At what pressure does the mean nearest-neighbour distance of Y2Al5BN8 (P3m1) reach 1.859 Å, within 0.001 Å? Calculations with PBE in GPAW answer this. The choice of settings is fixed. Calculations can be done at 0, 3, 6 and 9 GPa, and at no other values.

Run one is at 0 GPa. It yields 1.885 Å. We know that pressure usually brings the atoms closer together. The current value is too high. This points to 3 GPa as the next setting. The result is 1.876 Å. Draw a straight line through the last two results. It hits the target at about 8.7 GPa. We run the nearest setting, 9 GPa, and get 1.859 Å. The result matches 1.859 Å within the tolerance. We stop here.